The question is which biaxial strain in the (001) plane brings the density of ScTaAl2 (Pmn2_1) to 6.22 g/cm³, with a tolerance of 0.01 g/cm³. It is answered with PBEsol calculations in VASP. No runs can be made at settings other than -2, -1, 0, +1 and +2 %.

A first run at +1 % yields 6.27 g/cm³. The last result is too high. Given that stretching a crystal usually lowers its density, the search moves to +2 %. This setting yields 6.22 g/cm³. With this result the target of 6.22 g/cm³ is met within the tolerance, after two runs in total.